### Searching crystals that contain palladium for a chosen mean nearest-neighbour distance

Among 11 crystals that contain palladium, one was sought with a mean nearest-neighbour distance of 2.69 Å, within 0.01 Å. The PET-OMat-S calculations, run in UPET 0.3.1, took one candidate at a time.

The table gives the mean atomic mass of each candidate, known in advance.

```json
[
  {"candidate": "AlGaCoPd", "structure": "P4mm", "mean atomic mass (u)": 65.5},
  {"candidate": "V2Pd2Si3Ge", "structure": "Pm", "mean atomic mass (u)": 59.0},
  {"candidate": "NiPd3Ge4", "structure": "Pm", "mean atomic mass (u)": 83.6},
  {"candidate": "FeNiPdPt", "structure": "Cmmm", "mean atomic mass (u)": 104.0},
  {"candidate": "Fe2PdPt5", "structure": "I4/mmm", "mean atomic mass (u)": 149.2},
  {"candidate": "FePd2Pt", "structure": "Heusler", "mean atomic mass (u)": 115.9},
  {"candidate": "AuPd2", "structure": "Cmcm", "mean atomic mass (u)": 136.6},
  {"candidate": "Al3Pd5", "structure": "Pbam", "mean atomic mass (u)": 76.6},
  {"candidate": "Ni2AgAuPd2Sn2", "structure": "P3m1", "mean atomic mass (u)": 109.1},
  {"candidate": "NiPdSi", "structure": "Amm2", "mean atomic mass (u)": 64.4},
  {"candidate": "PdIr", "structure": "R-3m", "mean atomic mass (u)": 149.3}
]
```

The choice of candidates drew on a pattern seen earlier in crystals that contain palladium: where the mean atomic mass was higher, the mean nearest-neighbour distance was mostly larger as well. The calculation for FeNiPdPt, the first candidate, gave 2.60 Å. Too low, and the search moved to a higher mean atomic mass, choosing AuPd2 (136.6 u), which gave 2.82 Å. A straight line through the last two results put the target at a mean atomic mass of about 117.3 u. Of the remaining candidates, FePd2Pt came nearest, with 115.9 u, and it gave 2.69 Å. That was close enough to 2.69 Å, so this crystal was the one the search had been looking for. It took three runs.